### Which pressure gives K3IO (Pm-3m) the wanted lattice parameter a

The goal is to find the pressure at which the lattice parameter a of K3IO (Pm-3m) comes to 5.02 Å, give or take 0.02 Å. The tool for this is PBEsol, run in VASP 6.6.1. The calculations could be run only at 0, 2, 4 and 6 GPa.

At 0 GPa, the first calculation yields 5.27 Å.

The result is too high. Basic physics says that pressure usually shortens the lattice parameters. This makes 4 GPa the sensible next setting. It returns 5.03 Å. This result is close enough to the target of 5.02 Å. The search is over after two runs.